**Volume per atom of ScN (zinc blende) as a function of share of Sc replaced by Ga**

Below, the share of Sc replaced by Ga is varied for ScN (zinc blende) until its volume per atom lies within 0.080 Å³ of 12.325 Å³. The calculations were done in VASP 6.6.1 with HSE06. Calculations are available only at the following settings: 0, 25, 62.5, 75 and 100 %.

The search begins with a run at 100 %. The result is 11.339 Å³.

With the first run at the edge of the range and its value too low, there is just one direction left. We continue with 62.5 % and obtain 12.532 Å³.

The runs at 62.5 % and 100 % fall on either side of the target. A run at 75 %, in between, gives 12.129 Å³.

The search ends without a match. Between 62.5 % and 75 % the result crosses 12.325 Å³, yet both miss the tolerance. 75 % comes closest, giving 12.129 Å³. By linear interpolation, the target would be reached near 69 %.